Which of 10 crystals that contain oxygen has a density of 5.84 g/cm³ within 0.10 g/cm³? To answer this, the density was calculated candidate by candidate using PBEsol in the unnamed code. Known values of the mean atomic mass for the candidates are as follows.

```
candidate	structure	mean atomic mass (u)
LaNbPb2O6	Pmm2	74.22
SrTiO3	R-3	36.70
MgZnBi4O12	Pm	62.09
K2NbRuO6	Fm-3m	36.82
ZrNbO4	P4/mmm	41.35
Ca2PH3O6	P-62m	17.51
FeCO3	R-3c	23.17
BaSrZr2O6	Fm-3m	50.34
YAlGa2O6	Cm	35.13
LiBiO2	R-3m	61.98
```

Earlier results for crystals that contain oxygen show that those with a higher mean atomic mass mostly have a higher density. This trend guided the choice of candidates.

Starting with Ca2PH3O6, the density comes out as 2.84 g/cm³. This is below the target, so a crystal with a higher mean atomic mass was chosen next: BaSrZr2O6, whose mean atomic mass is 50.34 u. It gives 5.82 g/cm³. With this result within the tolerance, the search is complete. It required two runs.